Here I determine the biaxial strain in the (0001) plane at which Tl2SnAs2S6 (P-3) reaches a density of 5.101 g/cm³, within 0.010 g/cm³, by calculation with r2SCAN in VASP. For the calculations, I am limited to -2.4, -1.2, 0, +1.2 and +2.4 %.

A first run at -1.2 % yields 5.136 g/cm³.

So far the value is too high. From physics, stretching a crystal usually lowers its density. I therefore continue with 0 %, and the result is 5.063 g/cm³. The results for -1.2 % and 0 % lie on either side of the target of 5.101 g/cm³, and there is no setting between them. Neither is within the tolerance. The closer one is -1.2 %, with 5.136 g/cm³. By linear interpolation the target corresponds to about -0.6 %.